**Finding the biaxial strain in the (100) plane for a set mean nearest-neighbour distance in Si2GeP4 (P2_1/m)**

Runs with PET-OMat-S in UPET 0.3.1 determine the biaxial strain in the (100) plane at which Si2GeP4 (P2_1/m) has a mean nearest-neighbour distance of 2.280 Å, within 0.001 Å. Only the settings -2.4, -1.2, 0, +1.2 and +2.4 % are available for this search.

The first run, at 0 %, gives 2.270 Å. So far the result is too low, and stretching a crystal usually moves its atoms apart. The next run therefore uses +1.2 % and yields 2.274 Å. A straight line through the last two runs reaches the target at about +3.0 %. The nearest available setting is +2.4 %, and it gives 2.279 Å. This meets the target of 2.280 Å within the tolerance, so no further run follows.